The task is to determine the pressure that brings the band gap of BaSr2Hf4PbO12 (I4/mmm) to 5.67 eV ± 0.02 eV, by calculations with PBE0@PBE in GPAW 26.7.0. The geometries come from an earlier relaxation with PBE. No setting other than 0, 5, 10 and 15 GPa is available for a run.

The first run, at 5 GPa, gives 5.74 eV.
The result lies above the target. To learn which way to move, a second run is made at 10 GPa. It gives 5.83 eV.
The last two runs, joined by a straight line, meet the target near 1.1 GPa. Of the available settings, 0 GPa is closest. It gives 5.63 eV.
The search ends without a match. Settings 0 GPa and 5 GPa are neighbours, and their results bracket the target of 5.67 eV. Neither is within the tolerance. The nearest result is 5.63 eV, from 0 GPa. Linear interpolation places the target at about 1.8 GPa.